The task is to find the biaxial strain in its plane that brings the maximum zone-centre phonon frequency without LO shift of AlCl3 (single layer) to 502.3 cm⁻¹ within 1.0 cm⁻¹. To this end, calculations were performed with r2SCAN in VASP. Runs are possible at -2, -1, 0, +1 and +2 % and at no other settings.

The initial run was made at 0 % and produced 494.9 cm⁻¹.
The value falls short of the target, but from one run it cannot be told which way to go. A second calculation at -1 % was carried out for this reason and yielded 501.8 cm⁻¹.
This value agrees with the target of 502.3 cm⁻¹ within the tolerance, and the search ends here.